Target: a maximum zone-centre phonon frequency without LO shift of 326.5 cm⁻¹, within 30.0 cm⁻¹, among 9 crystals of space group P4/mmm. Candidates are run one by one with PBE in VASP.

The table gives the known mean atomic mass for every candidate.

| candidate | mean atomic mass (u) |
|---|---|
| Al3Co | 35.0 |
| Ba2SbI | 130.8 |
| AlFeNi2 | 50.1 |
| MnFeCo2 | 57.2 |
| YTaPb2O6 | 78.0 |
| Pb2SbBr | 154.0 |
| BaSrHf2O6 | 67.8 |
| CaLi2Si | 20.5 |
| Ga2Ag | 82.4 |

Earlier results for crystals of space group P4/mmm show that those with a higher mean atomic mass mostly have a lower maximum zone-centre phonon frequency without LO shift. This guides the choice here. The search starts with Ba2SbI, which gives 108.1 cm⁻¹. Too low, so next is Ga2Ag, with its lower mean atomic mass (82.4 u). It comes out at 210.2 cm⁻¹. The last two results, on a straight line, call for a mean atomic mass near 27.3 u. CaLi2Si comes closest with 20.5 u and gives 410.1 cm⁻¹. On a straight line through the last two points, the target lies near a mean atomic mass of 46.4 u. AlFeNi2 (50.1 u) is nearest and yields 322.0 cm⁻¹. This crystal is the one looked for, found after four runs.